# Hf (hcp): the share of Hf replaced by Ti that gives a chosen volume per atom

The volume per atom of Hf (hcp) is to be brought to 16.7 Å³, within 0.2 Å³, by choosing the share of Hf replaced by Ti. The calculations use Quantum ESPRESSO with PBEsol. Calculations can be done at 0, 25, 50, 75 and 100 % and at no other setting.

The search begins at 0 %, with a result of 21.6 Å³. A value that is too high at the outermost setting leaves a single direction open. The search therefore continues with 25 % and obtains 20.5 Å³.

The direction was right, but the step was too short. A run further on, at 75 %, gives 18.0 Å³. Since the last step fell short, the next run goes further, to 100 %, and gives 16.7 Å³. With this value the target of 16.7 Å³ is met, and no further run is needed.